The formation energy of crystals of space group P6_3/mmc that contain oxygen compared with a target value

The task is to find, among 9 crystals of space group P6_3/mmc that contain oxygen, one with a formation energy of -2.549 eV/atom, to within 0.040 eV/atom. Each candidate is calculated separately with SevenNet-l3i5+D3(BJ) in SevenNet.

Previous calculations provide the volume per atom of each candidate. They are listed in the table below.

| candidate | volume per atom (Å³) |
|---|---|
| TiO2 | 24.61 |
| ScInO3 | 13.03 |
| Na2CO3 | 12.17 |
| GaInO3 | 11.79 |
| Li2CO3 | 9.46 |
| CuScO2 | 12.70 |
| NaLiCO3 | 11.91 |
| SiO2 | 17.17 |
| AlInO3 | 11.08 |

To choose among the candidates, we use what earlier results for crystals of space group P6_3/mmc that contain oxygen show: a larger volume per atom mostly comes with a lower formation energy.

1. For Li2CO3, the first candidate, the calculated formation energy is -1.819 eV/atom.
2. The value is too high. A larger volume per atom should help, so SiO2 (17.17 Å³) is next. Its result is -2.779 eV/atom.
3. Because this is too low, we try CuScO2, which has a smaller volume per atom (12.70 Å³), and obtain -2.381 eV/atom.
4. A linear estimate through the last two results gives a volume per atom of about 14.59 Å³. Next is ScInO3, with 13.03 Å³, the closest among the remaining candidates. The result is -2.556 eV/atom.

This is close enough to -2.549 eV/atom, so this crystal is the answer to the search.